### A target change in volume per atom among tantalum-doped crystals

Target: a change in volume per atom of 1.336 %, within 0.060 %. Candidates: 12 tantalum-doped crystals. Each is calculated in turn with PBEsol, using VASP.

Table: distance to the site's neighbours for each candidate, from earlier calculations.

\begin{tabular}{lrrr}
\hline
candidate & crystal structure & defect & mean distance to neighbours (Å) \\
\hline
SnSiO4 & P2\_1 & Ta-doped, cell of 24 atoms & 1.9622 \\
NbAlO4 & C2/m & Ta-doped, cell of 36 atoms & 2.0088 \\
Re3MoO12 & Pmmm & Ta-doped, cell of 32 atoms & 1.9521 \\
TiSiC2 & P3m1 & Ta-doped, cell of 48 atoms & 2.0260 \\
NbWSi3C5 & P3m1 & Ta-doped, cell of 40 atoms & 2.0749 \\
Nb4Al2CN & P-3m1 & Ta-doped, cell of 32 atoms & 2.1511 \\
HfTi3O8 & Immm & Ta-doped, cell of 36 atoms & 1.9860 \\
Ba2ZrTiO6 & P4mm & Ta-doped, cell of 40 atoms & 1.9915 \\
TiSnPb2O6 & P4mm & Ta-doped, cell of 40 atoms & 2.0046 \\
TiO2 & I4\_1/amd & Ta-doped, cell of 30 atoms & 1.9749 \\
Ba2TiNbO6 & P4/mmm & Ta-doped, cell of 40 atoms & 2.0100 \\
Hf2GeSnO8 & Immm & Ta-doped, cell of 36 atoms & 2.0072 \\
\hline
\end{tabular}

The choice uses a trend from earlier results for tantalum-doped crystals: where the distance to the site's neighbours is larger, the change in volume per atom is mostly smaller.

1. Starting with Ta-doped TiSnPb2O6, the calculation gives 0.352 %.
2. Since the value is too low, the next candidate has a smaller distance to the site's neighbours: Ta-doped HfTi3O8, with 1.9860 Å. Result: 1.305 %.

With this result the target 1.336 % is met, and this crystal is the answer.